# Finding the biaxial strain in the (0001) plane at which NbCrW2N4 (P3m1) reaches a target mean nearest-neighbour distance

To find the biaxial strain in the (0001) plane at which the mean nearest-neighbour distance of NbCrW2N4 (P3m1) is 2.103 Å, within 0.002 Å, I ran a series of calculations with PBEsol in the unnamed plane-wave code. The settings open to us are -2, -1, 0, +1 and +2 %, and no other values can be run.

To begin with I tried 0 %, which gave 2.120 Å.

The value so far was too high, and since stretching a crystal usually moves its atoms apart, the next setting had to lie on the side that corrects this. I chose -2 %, which gave 2.102 Å.

Since this lies within the tolerance, the search was complete after two runs.